This entry seeks, among 14 crystals that contain tantalum, one with a formation energy of −0.58 eV/atom, within 0.10 eV/atom. The formation energy is calculated for one candidate at a time with MACE-MPA-0 in MACE.

Each candidate's mean nearest-neighbour distance, taken from earlier calculations, is shown in the following table.

| candidate | structure | mean nearest-neighbour distance (Å) |
|---|---|---|
| TaNbN2 | P4/mmm | 2.22 |
| NaLaTa2O6 | Fm-3m | 2.18 |
| TiTaNbCo9 | P4mm | 2.56 |
| TaNb6N7 | R-3 | 2.16 |
| TiTaSi2 | R-3m | 2.53 |
| TaNbN | Cm | 2.16 |
| Sr2TiTaO6 | Fm-3m | 2.17 |
| TaAlN2O | C2/m | 1.92 |
| Zr2TiTaSi4 | Pmm2 | 2.63 |
| TaNbAl4 | Imma | 2.73 |
| Lu2TaNbO8 | Immm | 2.03 |
| TaNb7N8 | P2/m | 2.17 |
| HfTa2MoC4 | R3m | 2.23 |
| TaRuPb2O6 | P4/mmm | 2.14 |

Earlier results for crystals that contain tantalum show that those with a larger mean nearest-neighbour distance mostly have a higher formation energy. This guides the choice among the candidates. The search opens with Lu2TaNbO8, whose formation energy comes out as −3.30 eV/atom. The value is below the target. A candidate with a larger mean nearest-neighbour distance, Zr2TiTaSi4 at 2.63 Å, gives −0.48 eV/atom. This is the crystal the search was looking for, found after two runs.